### Selection of a crystal by minimum optical phonon frequency from crystals of two elements

Among 12 crystals of two elements, one with a minimum optical phonon frequency of 175 cm⁻¹, within 5 cm⁻¹, is sought. The minimum optical phonon frequency is calculated for one candidate after another with PBE in GPAW.

Earlier calculations give the following values of the volume per atom for the candidates.

| candidate | volume per atom (Å³) |
|---|---|
| TaNb3 (Fm-3m) | 18.11 |
| ZnSe (P6_422) | 21.26 |
| BeF2 (P3_121) | 11.96 |
| Ga2Ag (P4/mmm) | 18.89 |
| Ga2S3 (R-3c) | 18.84 |
| Al2Rh (P4/mmm) | 17.10 |
| HfMo (Cmmm) | 18.43 |
| NiCu3 (I4/mmm) | 11.67 |
| Cu2Ir (CdI2 type) | 13.07 |
| SiGe (P2_1/m) | 22.08 |
| Si5Sn (P31m) | 22.68 |
| SiSn (Pmm2) | 27.78 |

Earlier results for crystals of two elements show that a larger volume per atom mostly goes with a lower minimum optical phonon frequency. This is used to guide the choice.

For Cu2Ir, taken first, the minimum optical phonon frequency is found to be 86 cm⁻¹. As the value is too low, NiCu3 is calculated next, its volume per atom being smaller at 11.67 Å³. The result is 176 cm⁻¹. The crystal sought is thus found after two runs.